**How the biaxial strain in the (010) plane controls the volume per atom of Si2GeSnO8 (Imm2)**

We want to know the biaxial strain in the (010) plane for which the volume per atom of Si2GeSnO8 (Imm2) comes to 9.706 Å³ within 0.030 Å³. Calculations with SevenNet-0, carried out in SevenNet 0.13.0, will tell us. Only -2, -1, 0, +1 and +2 % are available as settings for the runs, and any answer must be chosen from among them.

At 0 %, where we start, the calculation gives 9.563 Å³. Our current result is too low, and we know that stretching a crystal usually gives it more volume. This tells us which side of the range to search, and the next run, with +1 %, gives 9.725 Å³. Since the value now falls within the tolerance, no further runs are needed, and the search finishes after two runs. For an exact value of 9.706 Å³, interpolation between the runs gives a setting of about +0.88 %.